At which share of F replaced by Cl does the mean nearest-neighbour distance of SrF2 (fluorite) reach 2.8474 Å, within 0.0200 Å? I answered this with vdW-DF-C09 calculations in SIESTA. I have 0, 25, 50, 87.5 and 100 % to choose from when setting up runs, and nothing in between.

At 50 % the result is 2.7963 Å. Since the result is too low and I could not yet tell which way to move, I tried 25 %: 2.6742 Å. Wrong direction. Next is 87.5 %, on the other side, giving 2.9136 Å. I stopped here without a setting that works. The neighbours 50 % and 87.5 % give results on either side of 2.8474 Å, and neither falls within the tolerance. 50 % comes closest with 2.7963 Å. Interpolating linearly between them gives about 66 %.